**Finding a crystal with a wanted band gap among crystals of three elements**

Among 10 crystals of three elements, I looked for one with a band gap of 1.77 eV, within 0.10 eV, calculating the band gap with PBE in VASP for one candidate at a time. For the structures themselves, I relied on an earlier relaxation with r2SCAN. Each candidate's mean atomic mass, known in advance, is given below:

| candidate | mean atomic mass (u) |
|---|---|
| Si4Ge11Sn (Pm) | 64 |
| NbVO5 (Cm) | 32 |
| TiTaN2 (P3m1) | 64 |
| Y3Sc4N7 (R3m) | 39 |
| ScAlN2 (Pna2_1) | 25 |
| Pd4SiGe3 (P2_1/m) | 84 |
| SiSn3O8 (P2) | 43 |
| Mg6ZnO7 (R-3m) | 23 |
| Li3TaO4 (Pmn2_1) | 33 |
| HfTaC2 (P-6m2) | 96 |

In earlier results for crystals of three elements, the mean atomic masses and band gaps mostly move in opposite directions, a higher mean atomic mass going with a smaller band gap. I used this when choosing among the candidates. The first candidate was Pd4SiGe3, for which the band gap came out as 0.00 eV. As the value was too low, I moved to Si4Ge11Sn, whose mean atomic mass of 64 u is lower. It gave 0.00 eV. Since this falls short of the target, I turned to a crystal with a lower mean atomic mass, namely SiSn3O8 (43 u), and obtained 1.79 eV. At 1.79 eV, SiSn3O8 meets the target of 1.77 eV, and no further runs were needed after three runs.